# Looking through crystals of four elements for a target volume per atom

Among 13 crystals of four elements, one with a volume per atom of 13.59 Å³, within 0.20 Å³, is wanted. The calculations are done with LDA+U in SIESTA, candidate by candidate. For every candidate, the mean atomic mass is already known. It is given in the following table.

```
candidate	structure	mean atomic mass (u)
HfTi2Pb3O9	P4mm	69.32
Ta3NbN4O4	Cm	62.98
BaCuSF	P4/nmm	62.98
Zr2TiPb3O9	Pm	66.39
ZrTiPb2O6	P4/mmm	64.95
BaSr2Ti3O9	P4/mmm	40.01
Zr2TiSnO8	I-4m2	39.75
Li8ZrSnO8	Amm2	21.86
CaZrPb2O6	P4mm	64.17
YScV2O8	I-4	30.31
Ta3VN4O4	Cm	59.48
TiSi2SnO8	Pmmm	29.23
Sr2ZrTiO6	I4/m	41.03
```

For crystals of four elements, a higher mean atomic mass has mostly gone together with a larger volume per atom in earlier results, and this helps us decide which candidate to try.

We begin with Ta3VN4O4. Its volume per atom comes out as 12.58 Å³. The value lies below the target. We therefore choose a crystal with a higher mean atomic mass, namely Zr2TiPb3O9 (66.39 u), which gives 13.48 Å³. That is close enough to 13.59 Å³, and the search among the crystals is complete.